The aim is to find the strain along [001] under uniaxial stress at which the mean nearest-neighbour distance of TiAlCo2 (P4/mmm) reaches 2.5232 Å, to within 0.0005 Å. Calculations with SevenNet-0 in SevenNet 0.13.0 are used for this. The choice of setting is confined to -2.4, -1.6, -0.8 and 0 %.

First run: 2.5265 Å at 0 %.

The value so far is too high. Since stretching a crystal usually moves its atoms apart, the next setting is -1.6 %, which gives 2.5198 Å.

Drawing a straight line through the last two results gives about -0.79 %, so the next run is at -0.8 %, the nearest setting. It gives 2.5231 Å.

The result is close enough to the target, and no further runs are needed.